Crystals that contain indium screened for a wanted band gap

We searched 15 crystals that contain indium for one with a band gap of 1.61 eV, within 0.07 eV. Each candidate was calculated in turn with LDA in GPAW. Before these calculations, the structures were relaxed with PBE. The known mean atomic mass of every candidate is listed below.

```
candidate	structure	mean atomic mass (u)
InNiCuPd	F-43m	85.87
Ga5InN6	Cm	45.62
MgAlInS4	Imma	42.05
AlGa3In2N6	Pm	45.82
AlIn3AsP3	R3m	67.41
Al5InP6	Cm	36.30
InBi	P4/nmm	161.90
InP	zinc blende	72.90
Ga3In2As2P3	Cm	68.16
KLaTaInO6	P4mm	56.98
GaInP6O18	P1	25.32
Sc2InN3	P-3m1	41.13
Ga5InSb3As3	Cm	87.79
InAgTeO	P3m1	91.57
Ga4In4Sb4As3P	P3m1	92.56
```

Among crystals that contain indium, a higher mean atomic mass mostly goes with a smaller band gap, according to earlier results. This trend guided the search. The first candidate is AlIn3AsP3. Its band gap is 0.56 eV. The value is too low. The next candidate, Al5InP6, has a lower mean atomic mass of 36.30 u and gives 1.61 eV. The result is within the tolerance, so the search ends with this crystal after two runs.